Using SevenNet-l3i5 in SevenNet 0.13.0, I searched for the pressure that brings the volume per atom of Si2SnCO8 (C2) to 11.37 Å³, within 0.08 Å³. The settings are limited to 0, 2, 4 and 6 GPa, so any run has to use one of them.

The search began at 0 GPa, with a result of 12.84 Å³. The current value is too high. Pressure lowers the volume per atom, so I chose 4 GPa as the next setting. It gave 11.60 Å³. Closer, but not yet there. Going further, to 6 GPa, gave 11.21 Å³. This search ended without a match. 4 GPa and 6 GPa are next to each other among the available settings, and their results enclose 11.37 Å³, yet both fall outside the tolerance. I record 6 GPa as the closest, with 11.21 Å³. Interpolating linearly between them puts the target at about 5.2 GPa.

The runs described above appear in the table below, earliest first.

```
pressure (GPa),volume per atom (Å³)
0,12.84
4,11.60
6,11.21
```